## Which of the films that contain magnesium has the wanted work function

I want to find, among 11 films that contain magnesium, one with a work function of 3.785 eV within 0.050 eV. Each candidate is calculated separately with PBE in VASP. I start from the mean nearest-neighbour distances found in earlier calculations, listed here for each candidate.

\begin{tabular}{lrrr}
\hline
candidate & crystal structure & film & mean nearest-neighbour distance (Å) \\
\hline
MgMn2Ir(100) & Ama2 & 6.7 Å & 2.6701 \\
Mg2In7(111) & – & 10 Å, Mg at the surface & 3.1175 \\
Li2MgAu2Sn(10-10) & – & 8 Å, Mg at the surface & 2.7912 \\
BaSr2LaMg4(010) & – & 8 Å, La at the surface & 3.3464 \\
MgPb(110) & P4/mmm & 10.4 Å & 3.2348 \\
Mg7Ag2Au3(0001) & – & 13 Å, Ag at the surface & 2.7051 \\
MgZn3O4(010) & Amm2 & 4.0 Å & 1.9281 \\
EuMg(110) & CsCl type & 11.3 Å & 3.3857 \\
MgAl(10-10) & R-3m & 6.2 Å & 2.8638 \\
LiMg2(10-10) & R32 & 9.5 Å & 3.0512 \\
Na2MgPb(10-10) & P6\_3/mmc & 17.8 Å & 3.1187 \\
\hline
\end{tabular}

I choose using a trend from earlier results for films that contain magnesium: where the mean nearest-neighbour distance is larger, the work function is mostly smaller.

1. I begin with EuMg(110) and get a work function of 2.938 eV.
2. Too low. I move to a smaller mean nearest-neighbour distance and choose MgAl(10-10) (2.8638 Å), which gives 3.938 eV.
3. A linear estimate from the last two results gives a mean nearest-neighbour distance of about 2.9437 Å. The closest remaining candidate is LiMg2(10-10) (3.0512 Å), which yields 3.284 eV.

Answer: no match found. Going by the results so far and the rule I followed, the mean nearest-neighbour distance of the wanted crystal should lie between 2.8638 Å and 3.0512 Å. No untried candidate falls in this interval. The nearest value came from MgAl(10-10), with 3.938 eV.